## Finding a crystal with a chosen volume per atom among crystals of two elements

One at a time, candidates from 12 crystals of two elements are calculated with PBE+D3(BJ) in the unnamed plane-wave code, until one shows a volume per atom of 11.39 Å³ within 0.40 Å³. Below, each candidate is listed with its mean atomic mass, which is known beforehand.

| candidate | structure | mean atomic mass (u) |
|---|---|---|
| SrCl2 | fluorite | 52.84 |
| CeO2 | CdI2 type | 57.37 |
| ZrO2 | fluorite | 41.07 |
| LiSe2 | fluorite | 54.96 |
| TiO2 | Pbca | 26.62 |
| MgF2 | rutile | 20.77 |
| Ni3Si | Cu3Au type | 51.04 |
| WS2 | P2_1 | 82.65 |
| H3C2 | C2/m | 5.41 |
| PN | Pmmm | 22.49 |
| Mg2C3 | C2/m | 16.93 |
| BaF2 | fluorite | 58.44 |

For crystals of two elements, earlier results suggest that the volume per atom is mostly larger where the mean atomic mass is higher. The choice of candidates follows this trend. The calculation for SrCl2, the first candidate, gives 28.08 Å³. Too high, so Mg2C3 is tried next, with a lower mean atomic mass of 16.93 u. Its result is 10.68 Å³. On a straight line through the two latest results, the target corresponds to a mean atomic mass near 18.40 u. Next is MgF2, the closest of those left at 20.77 u. It gives 11.13 Å³. This crystal is the one that was looked for, so the search ends after three runs.